# Reaching a chosen band gap in Au8SO3 (P-42m) by adjusting the biaxial strain in the (001) plane

Using GPAW at the LDA level, we search for the biaxial strain in the (001) plane that brings the band gap of Au8SO3 (P-42m) to 0.309 eV within 0.005 eV. Before the present calculations, each structure was relaxed with PBEsol. The accessible settings are limited to -1.6, -0.8, 0, +0.8 and +1.6 %.

We start at -0.8 % and obtain 0.350 eV.

The value exceeds the target. Since a single run gives no direction, we try +0.8 % next, obtaining 0.408 eV.

The linear estimate from the last two runs is about -1.93 %. At -1.6 %, nearest to it, the result is 0.312 eV.

This value is within the tolerance, and the search stops here after three runs.